### The minimum direct gap of crystals that contain hafnium and the closest match to a target

A minimum direct gap of 0.993 eV, within 0.080 eV, is the target for a search among 12 crystals that contain hafnium. The calculations use r2SCAN in the unnamed plane-wave code, one candidate after another. From earlier calculations, the candidates have the following values of formation energy:

<table>
<tr><th>candidate</th><th>structure</th><th>formation energy (eV/atom)</th></tr>
<tr><td>HfCdO3</td><td>R3c</td><td>-2.764</td></tr>
<tr><td>BaSc2HfO6</td><td>R32</td><td>-3.457</td></tr>
<tr><td>Hf2InPt2Sb</td><td>I-42d</td><td>-1.037</td></tr>
<tr><td>HfTi3O8</td><td>P-42m</td><td>-3.346</td></tr>
<tr><td>Zr2HfO6</td><td>Immm</td><td>-3.701</td></tr>
<tr><td>BaSrHfTiO6</td><td>P4/nmm</td><td>-3.513</td></tr>
<tr><td>HfZnN2</td><td>P3m1</td><td>-1.173</td></tr>
<tr><td>KLaHf2O6</td><td>P4/mmm</td><td>-3.543</td></tr>
<tr><td>SrHfGa2O6</td><td>Imm2</td><td>-2.707</td></tr>
<tr><td>SrHf2PbO6</td><td>I-42m</td><td>-3.199</td></tr>
<tr><td>Hf3SnO8</td><td>Immm</td><td>-3.273</td></tr>
<tr><td>Ba3ZrHf2O9</td><td>P-3m1</td><td>-3.636</td></tr>
</table>

Among crystals that contain hafnium, a higher formation energy has mostly gone with a smaller minimum direct gap in earlier results, and the search uses this as a guide.

Starting with HfTi3O8, the result is 2.946 eV.

The result is too high. A crystal with a higher formation energy follows, HfZnN2 at -1.173 eV/atom, and gives 2.934 eV.

This is too high, so the next candidate has a higher formation energy: Hf2InPt2Sb, at -1.037 eV/atom. It gives 1.014 eV.

This is the crystal that was looked for, and the search stops here.